## Lattice parameter c of Hf2WSiO8 (Pm) as a function of pressure

PBEsol calculations with VASP 6.6.1 locate the pressure giving Hf2WSiO8 (Pm) a lattice parameter c of 9.3283 Å (tolerance 0.0040 Å). The accessible settings are restricted to 0, 1.5, 3 and 4.5 GPa.

The first run, at 0 GPa, gives 9.3766 Å. With the value too high, the next step follows from physics: pressure usually shortens the lattice parameters. Hence 1.5 GPa, giving 9.3530 Å. The linear estimate is about 3.1 GPa. Its nearest available setting, 3 GPa, returns 9.3300 Å. This is within tolerance, and the search ends.